**The share of Te replaced by S at which WMoTe4 (single layer) reaches a given lattice parameter b**

To find the share of Te replaced by S at which WMoTe4 (single layer) has a lattice parameter b of 5.398 Å (within 0.040 Å), calculations were run with Stillinger-Weber using LAMMPS 22 Jul 2025. Calculations exist at 0, 25, 50, 75 and 100 %. Settings in between were not run.

At 50 %, the first calculation gives 5.777 Å. That is too high, but one result alone does not tell which way to move. So the next run is at 25 %, which gives 5.985 Å. Following a straight line through the two most recent runs, the target would be met at roughly 96 %. At 100 %, the nearest setting, the result is 5.408 Å. This is within the tolerance, and the search ends after three runs.